At which pressure does PtWSe2S2 (C2/m) have a lattice parameter c of 6.3196 Å? A deviation of up to 0.0004 Å is accepted. The search uses r2SCAN+rVV10 calculations run in VASP 6.6.1. No runs can be made at settings other than 0, 1, 2 and 3 GPa.

The first setting is 0 GPa. It yields 6.3203 Å. The current value is too high. It is known that pressure usually shortens the lattice parameters. The next setting is chosen on that basis. The run uses 2 GPa. It gives 6.3151 Å. Between 0 GPa and 2 GPa the result crosses the target. The run at 1 GPa falls in this interval. It yields 6.3184 Å. The settings 0 GPa and 1 GPa are neighbours in the range. The target of 6.3196 Å lies between their results. Neither result is within the tolerance. The closer one is 0 GPa, with 6.3203 Å. A straight line between the two results reaches the target at about 0.4 GPa.